# Choosing biaxial strain in the (0001) plane to set the in-plane stress of W4MoN5 (P-6m2)

Using PBEsol in Quantum ESPRESSO, I look for the biaxial strain in the (0001) plane at which W4MoN5 (P-6m2) reaches an in-plane stress of -11.5 GPa, within 2.0 GPa. Runs are available at -2, -1, +1 and +2 % and at no other settings.

I start at +1 % and obtain 6.5 GPa.

The value so far is too high. Since more stretching needs more tensile stress, I moved to -2 %, which gives -16.1 GPa.

A linear estimate from the two latest runs gives about -1.4 %. The closest setting I can use is -1 %. It gives -7.5 GPa.

I stop here without a hit. The target, -11.5 GPa, falls between the results for the adjacent settings -2 % and -1 %, and neither result is close enough. I record -1 % as the closest, with -7.5 GPa, and a linear estimate of about -1.5 % for the point where -11.5 GPa would be reached.